The question addressed here is at which strain along [001] under uniaxial stress the volume per atom of BaNiS2 (P4/nmm) comes to 21.77 Å³ within 0.02 Å³. Calculations with PET-MAD-S 1.6 in UPET provide the answer. Calculations are available only at the settings -1, 0, +1 and +2 %.

A first calculation at -1 % yields 21.46 Å³.

It is known that stretching a crystal usually gives it more volume. As the result so far is too low, the search moves to +1 %, where the value is 21.78 Å³. The target of 21.77 Å³ is thereby met within the tolerance, and the search ends after two runs.